The target is a transverse strain of -0.25 % for MnNi2Pt (Pmmm), within 0.03 %, and the setting to find is the strain along [001] under uniaxial stress. The runs used PET-OMat-S in UPET. Runs are possible only at -1, -0.5, +0.5 and +1 %.

At -1 %, the first run gives 0.33 %. The value so far is too high. Since a crystal that is stretched in one direction usually shrinks across it, the next run was -0.5 %, which gave 0.17 %. Drawing a straight line through the last two results puts the target near +0.81 %. I ran the nearest setting, +1 %, and got -0.34 %. The results at -0.5 % and +1 % bracket the target. At +0.5 %, between them, the value is -0.17 %. Between the neighbouring settings +0.5 % and +1 %, the result crosses -0.25 %, but neither one is within the tolerance. So no available setting meets the target. The closest result is -0.17 %, from +0.5 %. Linear interpolation puts -0.25 % at about +0.74 %.